**Search over biaxial strain in the (0001) plane for a given density of Al2Cu (P-3m1)**

Using VASP with PBEsol, a series of runs is made to locate the biaxial strain in the (0001) plane at which the density of Al2Cu (P-3m1) matches 4.435 g/cm³ to within 0.010 g/cm³. Runs may be carried out at -2, -1, 0, +1 and +2 %, and at no other settings.

The search begins at −1 %, where the value is 4.604 g/cm³. The value so far is too high. Since stretching a crystal usually lowers its density, the next setting lies on the side this indicates, and +1 % gives 4.470 g/cm³. Still short of the target, though heading the right way, so the next run goes on to +2 %. The result is 4.404 g/cm³. Between the adjacent settings +1 % and +2 % the result crosses 4.435 g/cm³, but neither result is within tolerance, so no available setting qualifies. The closest is +2 % (4.404 g/cm³). Interpolating linearly between them gives an estimate of about +1.5 %.

The table below gives each of the runs described above, in the order in which they were completed.

```
strain (%)  density (g/cm³)
−1                    4.604
1                     4.470
2                     4.404
```